Screening crystals that contain rhodium by elastic constant C11: a guide for beginners

Here we search among 9 crystals that contain rhodium for a crystal with an elastic constant C11 of 191 GPa, give or take 9 GPa. Each candidate is calculated separately with PET-OMat-S in UPET 0.3.1.

The table below lists the volume per atom of all candidates, taken from calculations done earlier.

```
candidate            volume per atom (Å³)
Al4CuRh5 (P4/mmm)                   13.43
Al6Co2RhIr3 (P-3m1)                 13.06
CoRh (P-3m1)                        12.69
YRh (CsCl type)                     20.21
Al3Cu2Rh (P4/mmm)                   13.38
LaGa3Rh (I4mm)                      20.21
SmInRh2Bi (I4mm)                    23.01
Al3NiPtRh (P4mm)                    13.44
Ti2CuRh (P4/mmm)                    14.73
```

Earlier work on crystals that contain rhodium shows a trend that helps here, since a larger volume per atom tends to come with a lower elastic constant C11. Following this trend, we can pick the next candidate more sensibly. Our first choice is SmInRh2Bi. Its elastic constant C11 turns out to be 76 GPa. To bring the value up toward the target, we pick a crystal with a smaller volume per atom, namely YRh with 20.21 Å³. It yields 190 GPa. With this result we have found the crystal we were after, and no further calculations are needed. In total, the search for 191 GPa took two runs.